This entry searches for the strain along [1-100] under uniaxial stress at which CuCl (wurtzite) has a mean nearest-neighbour distance of 2.336 Å, within 0.001 Å. All runs use PBE in VASP. Runs are available only at -1.6, -0.8, 0, +0.8 and +1.6 %.

At 0 %, the first run gives 2.333 Å. The value so far is too low. Since stretching a crystal usually moves its atoms apart, the next setting is +1.6 %. It gives 2.339 Å. A straight line through the last two runs reaches the target at about +0.80 %. The nearest setting available is +0.8 %. It gives 2.336 Å. This meets the target of 2.336 Å. No further runs.